The candidates are 14 crystals of space group Fm-3m. The goal is an effective electron mass of 0.25 mₑ, within 0.02 mₑ. Each candidate is calculated separately with PBE in VASP. Each candidate has a minimum direct gap from earlier calculations. These values are collected in the following table.

| candidate | minimum direct gap (eV) |
|---|---|
| Sr6BiPN2 | 0.4 |
| TaPb2AsO6 | 1.1 |
| Cs3PBr6 | 2.6 |
| Cs2NaYCl6 | 5.1 |
| SrCaTi2O6 | 1.8 |
| SrCaZr2O6 | 3.3 |
| Cs2NaInF6 | 5.3 |
| ScPb2BiO6 | 1.8 |
| Sr2ZrSnO6 | 3.9 |
| Rb2SiF6 | 7.0 |
| SrCaHf2O6 | 3.7 |
| YF3 | 6.1 |
| ScTaPb2O6 | 2.6 |
| Ba2ScTaO6 | 3.0 |

Earlier results for crystals of space group Fm-3m show that those with a larger minimum direct gap mostly have a larger effective electron mass. This guides the choice of candidates.

Candidate one is Cs3PBr6. It yields 0.55 mₑ. Since the value is too high, the next crystal needs a smaller minimum direct gap. TaPb2AsO6 has a minimum direct gap of 1.1 eV. Its calculated value is 0.31 mₑ. Fitting a straight line to the last two results gives a minimum direct gap of about 0.7 eV. Of the candidates left, Sr6BiPN2 is closest, with 0.4 eV. It yields 0.26 mₑ. Its result matches the target of 0.25 mₑ within the tolerance. This crystal is the one sought.